Which of the 12 crystals of space group I-4m2 has a Fermi velocity of 11.86 ×10⁵ m/s, give or take 0.40 ×10⁵ m/s? I checked one candidate at a time with r2SCAN calculations in the unnamed code.

The table below collects the volume per atom of the candidates from earlier calculations.

| candidate | volume per atom (Å³) |
|---|---|
| SnPb | 30.04 |
| NbAl2Co | 14.31 |
| TiAl2Ir | 14.69 |
| PdPtSi | 15.35 |
| TlAgTe2 | 29.97 |
| SiSn | 21.54 |
| PtGe | 17.02 |
| TiAl2Ag | 16.21 |
| NbAl2Ru | 15.14 |
| NbAl2Ni | 14.56 |
| GePb | 25.63 |
| GaSn | 23.08 |

Earlier results for crystals of space group I-4m2 show that those with a larger volume per atom mostly have a higher Fermi velocity as well, so I used that to guide the choice. First up was TiAl2Ir, with a result of 4.79 ×10⁵ m/s. That is too low, so the next candidate needed a larger volume per atom: GePb, with 25.63 Å³. It gave 12.01 ×10⁵ m/s. This one fits, and the search ended after two runs.